# Finding a target Debye temperature among crystals that contain oxygen

This search goes through 11 crystals that contain oxygen to find one with a Debye temperature of 409.8 K within 7.0 K. Candidates are calculated one by one using PET-OMat-S in UPET 0.3.1. Here are the volumes per atom of the candidates, all from earlier calculations.

\begin{tabular}{lrr}
\hline
candidate & structure & volume per atom (Å³) \\
\hline
Mn2ZnCd3O6 & Cm & 15.232 \\
LiMnAsO4 & I-4 & 14.242 \\
HfO2 & P2\_1/c & 11.672 \\
MnZn2Cd3O6 & Cm & 14.887 \\
CsYHf2O6 & P4/mmm & 14.121 \\
Ta2NbAsO10 & Cm & 13.226 \\
Hf2TiVO8 & P-1 & 11.588 \\
TiNbMo2O10 & P4mm & 14.576 \\
MgCdCo2O4 & Pm & 13.364 \\
PbO2 & Pbcn & 14.393 \\
Ta3IrO8 & P2/m & 11.857 \\
\hline
\end{tabular}

We can use a trend from earlier results here. For crystals that contain oxygen, those with a larger volume per atom mostly have a lower Debye temperature.

Our first candidate, CsYHf2O6, gives a Debye temperature of 445.3 K. To bring the result down, we choose TiNbMo2O10, whose volume per atom of 14.576 Å³ is larger. Its result is 406.2 K. With this result, the crystal we were after has been found.